# Screening of sheets that contain niobium for a target work function

Which of 11 sheets that contain niobium has a work function of 5.621 eV, within 0.090 eV, is determined by calculating the work function for one candidate at a time with optB88-vdW in CP2K 2026.2. Values of mean nearest-neighbour distance from earlier calculations are available for all candidates. They are given below.

| candidate | form | mean nearest-neighbour distance (Å) |
|---|---|---|
| NbMo3O8 | single layer | 2.0484 |
| NbSnSe4 | single layer | 2.6602 |
| ZrNbTe2S2 | 2 layers | 2.6296 |
| TaNbS4 | single layer | 2.4800 |
| NbPtSnSe5S | single layer | 2.5634 |
| Nb2PdS6 | single layer | 2.4307 |
| NbMoO4 | single layer | 2.0547 |
| NbSe2 | single layer | 2.6279 |
| NbS2 | 5 layers | 2.4955 |
| NbMoS4 | single layer | 2.4413 |
| NbMoSe4 | single layer | 2.5799 |

Among sheets that contain niobium, a larger mean nearest-neighbour distance has mostly gone with a smaller work function in earlier results. The choice of candidate is guided by this.

The search starts with NbMoS4, which gives 6.228 eV.

As the last value lies above the target, NbMoSe4, with a larger mean nearest-neighbour distance of 2.5799 Å, follows. It yields 5.626 eV.

The crystal sought is thereby found, and no further candidates are examined.